Sought is the pressure that brings the Fermi velocity of AgRu (Cmmm) to 3.78 ×10⁵ m/s, to within 0.01 ×10⁵ m/s, as calculated with PBE in FLEUR. The crystal structures were relaxed beforehand with another method, PBEsol. The setting must be one of 0, 3, 6 and 9 GPa, as no other runs are possible.

At 0 GPa, the first run gives 3.85 ×10⁵ m/s.

At the outermost setting the value was already too high. The remaining settings therefore all lie on one side, and 6 GPa comes next, giving 3.78 ×10⁵ m/s. Since this lies within the tolerance of the target value, no further runs are needed.